### Target change in volume per atom: a search through selenium-doped crystals that contain tellurium

Task: find which of 9 selenium-doped crystals that contain tellurium had a change in volume per atom of -1.0 %, within 0.1 %. The change in volume per atom was calculated with PBEsol in GPAW, one candidate at a time.

For each candidate the distance to the site's neighbours had been calculated before. The table gives these values.

| candidate | crystal structure | defect | mean distance to neighbours (Å) |
|---|---|---|---|
| Cu3TeS3Cl | R3m | Se-doped, cell of 32 atoms | 2.37 |
| Pb2TeS | R-3m | Se-doped, cell of 28 atoms | 3.05 |
| Sn2TeS | R-3m | Se-doped, cell of 28 atoms | 2.96 |
| GeTe | R3m | Se-doped, cell of 32 atoms | 2.90 |
| BeTe | zinc blende | Se-doped, cell of 32 atoms | 2.27 |
| GaCuTe2 | I-42d | Se-doped, cell of 32 atoms | 2.46 |
| SnTe | rock salt | Se-doped, cell of 32 atoms | 3.05 |
| ZnCdTe2 | P3m1 | Se-doped, cell of 36 atoms | 2.59 |
| InTe | I4/mcm | Se-doped, cell of 32 atoms | 2.64 |

Previous results for selenium-doped crystals that contain tellurium had shown that the change in volume per atom was mostly larger where the distance to the site's neighbours was larger. This was used to pick candidates.

First candidate: Se-doped Pb2TeS. Its change in volume per atom came out as 0.7 %. To bring the value down toward the target, a smaller distance to the site's neighbours was tried: Se-doped GaCuTe2, at 2.46 Å, which gave -1.2 %. From a straight line through the last two points, the target lay at a distance to the site's neighbours of about 2.52 Å. Se-doped ZnCdTe2, at 2.59 Å, was the closest match left, and it gave -1.1 %. The value fell within the tolerance, so the search ended with this crystal.